**A search over the shear strain ε_xz for a desired shortest interatomic distance in Zr (hcp)**

At which shear strain ε_xz does the shortest interatomic distance of Zr (hcp) come to 3.084 Å, within a tolerance of 0.002 Å? Calculations with LDA, carried out in the unnamed plane-wave code, are used to answer this. Runs were possible at 0, +0.29, +0.57, +0.86, +1.14 and +1.71 % only, and the discussion below is confined to these settings.

At 0 %, the initial calculation yields a value of 3.127 Å. With the initial run placed at the end of the range and its result lying above the target, every remaining candidate setting lies on a single side. Of these, +0.86 % is taken next, and it gives 3.105 Å.

Linear estimation from the two latest runs suggests a setting of about +1.68 %. The nearest available choice, +1.71 %, is calculated next and yields 3.085 Å. This lies within the tolerance, and the search therefore ends after three runs.

For reference, the following table lists every run in the sequence in which it was performed.

```
strain (%)  shortest distance (Å)
0                           3.127
0.86                        3.105
1.71                        3.085
```